Finding the share of Ge replaced by Sn that gives GeTe (R3m) a chosen lattice parameter a

The question is which share of Ge replaced by Sn brings the lattice parameter a of GeTe (R3m) to 4.312 Å, within 0.010 Å. Calculations with PBEsol in the unnamed plane-wave code answer it. The available settings are 0, 25, 50, 75 and 100 %. No others can be run.

First setting: 25 %. Result: 4.238 Å. The value falls short of the target. One run cannot show which way to go. A second run at 75 % gives 4.389 Å. A straight line through the last two runs reaches the target near 50 %. The nearest available setting is 50 %. It gives 4.311 Å. This matches the target within the tolerance. The search ends here.